## Tuning the elastic constant C11 of Ta2C (CdI2 type) by adjusting the pressure

We want to find the pressure at which Ta2C (CdI2 type) has an elastic constant C11 of 483.4 GPa, allowing a tolerance of 3.0 GPa. The calculations use PET-OMAD-S in UPET. The available settings for this search are 0, 3, 6 and 9 GPa, so the answer has to be taken from these alone.

A first calculation at 3 GPa gives a value of 442.4 GPa. Because the value lies below the target and the direction is not yet known, we add a run at 6 GPa. It yields 463.3 GPa. Based on a linear estimate through the last two runs, the target should lie at about 8.9 GPa. At 9 GPa, the nearest available setting, the result is 484.7 GPa. This lies within the tolerance, which completes the search.